Among 15 crystals of space group P-1, one is to be found whose band gap equals 2.23 eV within a tolerance of 0.20 eV. The candidates are calculated one after another, with PBEsol in GPAW 26.7.0. The crystal structures had been relaxed with PBE before these calculations were made. Values of mean atomic mass, already available for all candidates, are listed here.

| candidate | mean atomic mass (u) |
|---|---|
| Na2NiH4Se2O10 | 22.5 |
| CaAs2H4O8 | 21.5 |
| Ag2CO3 | 46.0 |
| TaNb2VO8 | 45.5 |
| SrAs2H4O8 | 24.6 |
| MgAs2H4O8 | 20.4 |
| MgMoH2O5 | 22.5 |
| Cd2B2O5 | 36.3 |
| MnCuO2 | 37.6 |
| CoCuP4 | 41.1 |
| Hg2B2O5 | 55.9 |
| MnAlO3 | 26.0 |
| Y2TaNbO8 | 48.3 |
| ZrTiSiSnO8 | 34.5 |
| MgWH2O5 | 32.2 |

Among crystals of space group P-1, a higher mean atomic mass has mostly been found to go with a smaller band gap. The choice of candidates is guided accordingly. MgAs2H4O8 is calculated first. The result is 3.43 eV. Since the result exceeds the target, the next candidate should have a higher mean atomic mass. MgWH2O5 is chosen (32.2 u), and 4.58 eV is obtained. The outcome for MgWH2O5 moves away from the target, so the mean atomic mass is seen to be an imperfect guide. The search is continued with the remaining candidates. As the result is too high, Y2TaNbO8 is taken next, its mean atomic mass of 48.3 u being higher. The calculation gives 2.17 eV. This result is within the tolerance of the target, so the search among the crystals is complete.